For Au2WS4 (P-42m), I searched for the strain along [110] under uniaxial stress that gives a density of 6.97 g/cm³, within 0.01 g/cm³. The runs used PBE+D3(BJ) in GPAW. I can only run it at -3, -1.5, 0, +1.5 and +3 %.

At +3 %, the first result is 6.87 g/cm³.

The current value is too low. The relevant fact here is that stretching a crystal usually lowers its density. Following it, the next setting is 0 %. That run gives 6.91 g/cm³.

From the last two runs, a linear estimate gives about -4.5 %. The closest available choice is -3 %. The result there is 6.97 g/cm³.

This one is within the tolerance. The search is finished.